The aim here is to find the share of K replaced by Cs at which the maximum zone-centre vibration frequency of KNaSe (half-Heusler) comes to 174.82 cm⁻¹, within 3.00 cm⁻¹. Each step is a PET-OMAD-S calculation run in UPET. Calculations are available only at 0, 25, 50, 75 and 100 %, so the answer has to be one of these settings.

The search opens with a run at 50 %, which gives 156.79 cm⁻¹. The value is below the target. With only one point we cannot tell the direction, so we try 0 % as well, which gives 176.71 cm⁻¹.

This is within the tolerance, so the search ends here. For the record, interpolating between the runs gives about 4.7 % as the setting for exactly 174.82 cm⁻¹.